# Identification of a crystal of prescribed electron affinity among films with (11-20) faces that contain arsenic

To find which of 11 films with (11-20) faces that contain arsenic has an electron affinity of 4.062 eV within 0.060 eV, calculations with r2SCAN in GPAW were carried out candidate by candidate. For each candidate, the band gap is known from previous calculations and is shown in the table below.

```json
[
  {"candidate": "AlInAs2(11-20)", "crystal structure": "R3m", "film": "4.2 Å", "band gap (eV)": 2.099},
  {"candidate": "B3SbAs2(11-20)", "crystal structure": "P3m1", "film": "7.0 Å", "band gap (eV)": 0.597},
  {"candidate": "In2SbAs(11-20)", "crystal structure": "P3m1", "film": "8.9 Å", "band gap (eV)": 1.237},
  {"candidate": "InAs(11-20)", "crystal structure": "wurtzite", "film": "8.6 Å", "band gap (eV)": 1.389},
  {"candidate": "CdSnAs2(11-20)", "crystal structure": "R-3m", "film": "4.0 Å", "band gap (eV)": 1.492},
  {"candidate": "CaBe2As2(11-20)", "crystal structure": "P-3m1", "film": "7.7 Å", "band gap (eV)": 1.708},
  {"candidate": "CdSn2As2(11-20)", "crystal structure": "R-3m", "film": "6.1 Å", "band gap (eV)": 0.225},
  {"candidate": "BaAgAs(11-20)", "crystal structure": "P6_3/mmc", "film": "4.6 Å", "band gap (eV)": 1.024},
  {"candidate": "GaInAs2(11-20)", "crystal structure": "R3m", "film": "12.5 Å", "band gap (eV)": 1.081},
  {"candidate": "AlInAsP(11-20)", "crystal structure": "P3m1", "film": "8.2 Å", "band gap (eV)": 2.018},
  {"candidate": "AlGa4As5(11-20)", "crystal structure": "R3m", "film": "4.0 Å", "band gap (eV)": 1.995}
]
```

The selection was guided by earlier results for films with (11-20) faces that contain arsenic, in which a larger band gap is mostly accompanied by a smaller electron affinity.

The first candidate is AlInAs2(11-20), whose electron affinity was calculated as 3.560 eV. As the value fell short of the target, CaBe2As2(11-20), whose band gap is smaller at 1.708 eV, was calculated next and gave 2.550 eV. Against the rule of thumb, CaBe2As2(11-20) led away from the target. The band gap is thus not the sole factor, and further candidates were considered. A crystal with a smaller band gap was needed after this low value, and CdSn2As2(11-20), at 0.225 eV, was calculated, giving 4.096 eV. The result matches the target of 4.062 eV, and the search among the crystals was ended.